At what biaxial strain in the (110) plane does the mean nearest-neighbour distance of ZnTe (zinc blende) come to 2.6434 Å, within 0.0020 Å? Calculations with PBE in VASP answer this. The available settings are limited to -3, -2, -1 and 0 %.

We start at 0 % and get 2.6760 Å.

Our current value is too high, and stretching a crystal usually moves its atoms apart. The search therefore moves to −2 %, which gives 2.6434 Å. This lies within the tolerance around the target of 2.6434 Å, and the search stops after two runs.